Which biaxial strain in the (001) plane gives V3B2 (P4/mbm) the wanted mean nearest-neighbour distance?

The question here is at which biaxial strain in the (001) plane the mean nearest-neighbour distance of V3B2 (P4/mbm) reaches 2.058 Å, within 0.002 Å. Calculations with vdW-DF3-opt2 in Quantum ESPRESSO answer it. Keep in mind that we can only run the calculations at -1.6, -0.8, 0, +0.8 and +1.6 %, so the answer has to be one of those settings.

The first run, at 0 %, gives 2.079 Å. The current result is too high, and stretching a crystal usually moves its atoms apart. Putting those two together, the next setting to try was −1.6 %. It gave 2.058 Å. This is close enough to the target of 2.058 Å, and the search ends after two runs.